We seek, among 16 crystals of space group R32, one with a formation energy of -1.5576 eV/atom (tolerance 0.1000 eV/atom). Candidates are calculated one by one with PBEsol in CP2K. For every candidate the mean atomic mass is known in advance:

```json
[
  {"candidate": "LaFe2BiO6", "mean atomic mass (u)": 55.6},
  {"candidate": "AlGaO3", "mean atomic mass (u)": 28.9},
  {"candidate": "SrSc2NbO6", "mean atomic mass (u)": 36.6},
  {"candidate": "SrSc2ZrO6", "mean atomic mass (u)": 36.5},
  {"candidate": "SrSc2TiO6", "mean atomic mass (u)": 32.1},
  {"candidate": "ScInO3", "mean atomic mass (u)": 41.6},
  {"candidate": "Pd3Se2", "mean atomic mass (u)": 95.4},
  {"candidate": "KLiNb2O6", "mean atomic mass (u)": 32.8},
  {"candidate": "KLiTa2O6", "mean atomic mass (u)": 50.4},
  {"candidate": "AlInO3", "mean atomic mass (u)": 38.0},
  {"candidate": "LaAl2BiO6", "mean atomic mass (u)": 49.8},
  {"candidate": "Au5Sb", "mean atomic mass (u)": 184.4},
  {"candidate": "GaInO3", "mean atomic mass (u)": 46.5},
  {"candidate": "LuAlO3", "mean atomic mass (u)": 50.0},
  {"candidate": "BaAl2SnO6", "mean atomic mass (u)": 40.6},
  {"candidate": "LaRu2BiO6", "mean atomic mass (u)": 64.6}
]
```

Earlier results suggest that, for crystals of space group R32, a higher mean atomic mass usually comes with a higher formation energy, so we choose accordingly.

The calculation for Au5Sb, taken first, gives 0.0644 eV/atom. The value is too high. Moving to a lower mean atomic mass, LaRu2BiO6 (64.6 u) gives -1.5076 eV/atom. This crystal therefore meets the requirement, which ends the search.